KLiTe (P4/nmm): finding the right share of Te replaced by S for a target transverse speed of sound

So for KLiTe (P4/nmm), we're looking for the share of Te replaced by S where the transverse speed of sound comes out at 2.222 km/s, within 0.050 km/s. The runs are PET-OMAD-S, done in UPET. The choices are 0, 25, 50, 75 and 100 %. Those are the only settings we can run.

The first run is at 75 %, and it gives 2.542 km/s. That's too high. One run doesn't tell us which way to go. So we try 100 % next. It gives 2.964 km/s.

The straight line through the last two results reaches the target near 56 %. So next is 50 %, the closest we have. That gives 2.247 km/s. This one is within the tolerance. So we are finished. It took three runs.